Calculations with PBEsol, run in GPAW 26.7.0, are used here to find the share of In replaced by Al that brings the density of GaInSbAs (P2) to 4.898 g/cm³ within 0.060 g/cm³. Runs are possible at 0, 33.3, 66.7 and 100 %, and at no other settings.

To begin with, a calculation at 66.7 % yields 5.034 g/cm³. This lies above the target. A second run at 0 % is needed to find the direction, and it gives 5.583 g/cm³. Since the last step took the value away from the target, the next calculation goes the opposite way, to 100 %. It returns 4.716 g/cm³. The search ends without a match. The settings 66.7 % and 100 % are neighbours, and the target of 4.898 g/cm³ lies between their results, yet neither comes within the tolerance. The closer of the two is 66.7 %, with 5.034 g/cm³, and a straight line between the two results reaches the target at about 81 %.